To find which of 11 crystals of space group C2 that contain oxygen had a density of 4.83 g/cm³ (tolerance 0.10 g/cm³), I calculated the density candidate by candidate using SevenNet with SevenNet-0. For every candidate the mean atomic mass was already available, as listed below.

| candidate | mean atomic mass (u) |
|---|---|
| Fe2TeSO8F2 | 31 |
| LiScN2O7 | 17 |
| SiGeSn2O8 | 39 |
| Li2Ga2TeO3 | 41 |
| CdSi2GeO7 | 32 |
| CdSi2SnO7 | 36 |
| Y2NbSbO8 | 43 |
| LaTa2AlO8 | 55 |
| HfSi3O8 | 33 |
| Si2GeSnO8 | 31 |
| Li4TaNb2BiO12 | 40 |

Earlier results for crystals of space group C2 that contain oxygen showed that those with a higher mean atomic mass mostly had a higher density, so I used that to guide the choice.

The first candidate was LaTa2AlO8, and its density came out as 6.63 g/cm³. The result was above the target, so the next candidate needed a lower mean atomic mass. I chose Li4TaNb2BiO12 (40 u), which gave 5.11 g/cm³. A straight line through the last two results put the target at a mean atomic mass of about 37 u. Of the crystals left, CdSi2SnO7 came nearest (36 u), and it gave 4.86 g/cm³. That was within the tolerance of the target, so this crystal was the one I was looking for.